## Candidates from sheets that contain phosphorus with a target energy above the bulk

Among 11 sheets that contain phosphorus, an energy above the bulk of 0.717 J/m² (tolerance 0.020 J/m²) is sought. Each candidate is calculated in turn with PBE+D3(BJ) using GPAW.

From earlier calculations, the layer spacing values are as follows.

```json
[
  {"candidate": "SiGeP2", "form": "2 layers", "layer spacing (Å)": 6.322},
  {"candidate": "ZrTiP2Cl2", "form": "2 layers", "layer spacing (Å)": 7.285},
  {"candidate": "CdHgPCl", "form": "3 layers", "layer spacing (Å)": 7.032},
  {"candidate": "AsPTeSe2", "form": "2 layers", "layer spacing (Å)": 6.653},
  {"candidate": "AgSbP2Se6", "form": "2 layers", "layer spacing (Å)": 6.622},
  {"candidate": "MnZnPCl", "form": "2 layers", "layer spacing (Å)": 6.581},
  {"candidate": "P2Se3", "form": "3 layers", "layer spacing (Å)": 4.868},
  {"candidate": "MoPBr", "form": "4 layers", "layer spacing (Å)": 6.172},
  {"candidate": "TiPI", "form": "4 layers", "layer spacing (Å)": 6.045},
  {"candidate": "ZnPTe3", "form": "2 layers", "layer spacing (Å)": 6.980},
  {"candidate": "Be2PI", "form": "2 layers", "layer spacing (Å)": 6.608}
]
```

Among sheets that contain phosphorus, a larger layer spacing mostly goes with a lower energy above the bulk, according to earlier results. The search uses this.

The search starts with Be2PI, which gives 0.455 J/m². Too low. The next choice is TiPI, whose layer spacing is smaller at 6.045 Å. It yields 0.706 J/m². The target value 0.717 J/m² is met by this crystal, and the search stops.